**A prescribed band gap for GaCuW2O8 (P2) and the biaxial strain in the (100) plane required to reach it**

For GaCuW2O8 (P2), the biaxial strain in the (100) plane is sought at which the band gap amounts to 0.631 eV, with a tolerance of 0.004 eV. Calculations with PBEsol in VASP serve to find it. The settings open to calculation are restricted to -1.5, -0.75, 0, +0.75 and +1.5 %.

A value of 0.545 eV results from the first run, at +1.5 %. A value that is too low was obtained in the first run, which used the end point of the range of settings. The remaining settings all lie on one side of it, and 0 % is taken next. It gives 0.593 eV.

If the last two runs are joined by a straight line, the target is reached at about −1.19 %. The nearest setting that can be used is −1.5 %, where the value is 0.630 eV. Since this falls within the tolerance, the search is complete, three runs having been made.